InAs (zinc blende): finding the share of In replaced by Al that gives the wanted longitudinal speed of sound

For InAs (zinc blende), which share of In replaced by Al gives a longitudinal speed of sound of 5.113 km/s? A result within 0.090 km/s counts. We find out with PET-MAD-S 1.6 in UPET. The calculations can be done at 0, 25, 50, 75 and 100 %. No other settings are available.

The first try is at 0 %, and it gives 3.948 km/s. The first run sat at one end of the settings, and the value was too low. There is nowhere to go but the other way. So the next run uses 50 %, which gives 4.683 km/s.

A straight line through the last two runs reaches the target at about 79 %. The nearest available setting is 75 %. It gives 5.108 km/s. Good, that is within the tolerance. No more runs are needed.